Goal: a density of 6.96 g/cm³ for HfPtS4 (P2/m), within 0.01 g/cm³, set by strain along [001] under uniaxial stress. All runs are PBE+D3(BJ) calculations in GPAW 26.7.0. The answer must come from runs at -1.6, -0.8, 0, +0.8 and +1.6 %, since these are the only settings that can be computed.

Starting at 0 % gives 7.01 g/cm³. The current value is too high, and stretching a crystal usually lowers its density. The search therefore moves to +1.6 %. The result there is 6.96 g/cm³. With this result inside the tolerance, the search ends. It took two runs.